The task: find the thickness of a film with (010) faces at which WMo (Cmmm) has a mean nearest-neighbour distance of 2.7232 Å, to within 0.0020 Å. Each run is an EAM calculation in LAMMPS. Keep in mind that runs can be done at 4.5, 9, 13.5 and 18 Å and nowhere in between.

We start at 9 Å and get 2.7098 Å. We are too low, and a single run says nothing about the direction. So we also run at 18 Å, which gives 2.7244 Å. The result is within the tolerance, so no more runs are needed. The search took two runs.